Calculations with PBEsol in VASP were performed for one candidate at a time, in order to identify among 9 crystals of space group P4/mmm one whose Young's modulus is 111.18 GPa, within 8.00 GPa. Earlier calculations have provided the volume per atom for each candidate. These values are given below.

```
candidate  volume per atom (Å³)
CuAgCl2                  18.199
CaPb                     28.708
TaW2Mo                   16.021
CdCu                     15.448
K2PtCl4                  28.522
BaNaZr2O6                14.421
Zn3Ni2Cu                 11.809
NbSeF2                   20.239
Mn2CoNi                  11.523
```

The selection was guided by earlier results for crystals of space group P4/mmm, in which a larger volume per atom is mostly accompanied by a lower Young's modulus. A value of 191.56 GPa was obtained for the first candidate, BaNaZr2O6. The target having been exceeded, NbSeF2 was chosen for its larger volume per atom of 20.239 Å³. Its calculation gave 112.40 GPa. This crystal was therefore identified as the one sought, after two runs.